The task is to pick, from 10 crystals of space group P-43m, a crystal with a bulk modulus of 57.29 GPa within 3.00 GPa. We calculate the bulk modulus with PBEsol in VASP, one candidate at a time.

The table below lists the volume per atom of each candidate, taken from earlier calculations.

<table>
<tr><th>candidate</th><th>volume per atom (Å³)</th></tr>
<tr><td>Cu4BrCl3</td><td>19.334</td></tr>
<tr><td>Na3LiCl4</td><td>26.824</td></tr>
<tr><td>Al3GaP4</td><td>20.386</td></tr>
<tr><td>ZnCd3Se4</td><td>26.665</td></tr>
<tr><td>Al4SbAs3</td><td>24.438</td></tr>
<tr><td>GaB3P4</td><td>13.498</td></tr>
<tr><td>AlB3P4</td><td>13.686</td></tr>
<tr><td>Si7Sn</td><td>21.593</td></tr>
<tr><td>Nb4Co4SiGe3</td><td>14.812</td></tr>
<tr><td>Be4Te3S</td><td>19.940</td></tr>
</table>

Earlier results help here. Among crystals of space group P-43m, those whose volume per atom is larger mostly have a bulk modulus that is lower, and this guides the choice.

The search opens with Nb4Co4SiGe3, whose bulk modulus is 201.22 GPa. Since the result is too high, we move to Na3LiCl4, whose volume per atom of 26.824 Å³ is larger. Its result is 19.54 GPa. A linear estimate from the last two results suggests a volume per atom near 24.328 Å³. The closest remaining candidate is Al4SbAs3, at 24.438 Å³, which yields 66.47 GPa. Being above the target, this points to a larger volume per atom, so we try ZnCd3Se4 at 26.665 Å³. It yields 55.46 GPa. This crystal is the one we were looking for, found after four runs.